Choice of pressure for a target mean nearest-neighbour distance in B2CS (R3m)

Problem: at which pressure does the mean nearest-neighbour distance of B2CS (R3m) reach 1.6831 Å, within 0.0006 Å? Calculations with PBEsol in GPAW answer this. The calculations are restricted to the settings 0, 1.5, 3 and 4.5 GPa.

First run: 0 GPa, result 1.6844 Å. The last result is too high, and pressure usually brings the atoms closer together. Accordingly, 1.5 GPa is tried next. It yields 1.6812 Å. No setting meets the tolerance. The target 1.6831 Å lies between the results for 0 GPa and 1.5 GPa, which are neighbours, but neither result is close enough. The closest is 0 GPa, with 1.6844 Å. A straight line between the two results reaches the target at about 0.6 GPa.